**Adjusting the volume per atom of Mg4ZnO5 (I4/m) by varying the biaxial strain in the (001) plane**

Our question concerns Mg4ZnO5 (I4/m): for which biaxial strain in the (001) plane is its volume per atom equal to 9.296 Å³, within a tolerance of 0.020 Å³? We answer it by calculation, using VASP with PBEsol. The calculations can be carried out only at the following settings: -2, -1, 0, +1 and +2 %.

The first run, at 0 %, gives 9.412 Å³. The current value is too high. From physics we expect the following: stretching a crystal usually gives it more volume. Following this, we continue with -1 % and obtain 9.294 Å³. This is within the tolerance of the target, so the search ends here after two runs. If we interpolate between the results, we find that exactly 9.296 Å³ would be obtained at approximately -0.98 %.